The task is to find the biaxial strain in the (001) plane at which KLaZr2O6 (I-42m) has an effective electron mass of 1.04 mₑ, to within 0.03 mₑ. The answer is sought through LAK calculations in VASP. All structures used here had first been relaxed with r2SCAN. Runs can be performed only at -3.6, -2.4, -1.2 and 0 %.

Starting at 0 %, one obtains 3.76 mₑ.

At the extreme setting used first, the value was too high. This leaves only the settings on one side to be tried. The run at −1.2 % gives 1.25 mₑ.

The change was in the right direction but too small, and −3.6 %, further along, is tried next, giving 1.06 mₑ.

The result meets the target within the tolerance, and the search stops here, after three runs.